The question considered here is which pressure gives AgAuPdBi (R-3m) a lattice parameter c of 22.900 Å, to within 0.060 Å. It is answered with PET-MAD-S 1.6 calculations carried out in UPET 0.3.1. The set of settings at which calculations were possible is limited to 0, 5, 10 and 20 GPa.

The search begins at 0 GPa, where the value obtained is 23.626 Å.

The value obtained so far is too high. Since pressure usually shortens the lattice parameters, the next run uses 10 GPa, which gives 22.936 Å.

With this result inside the tolerance, the search is complete after two runs.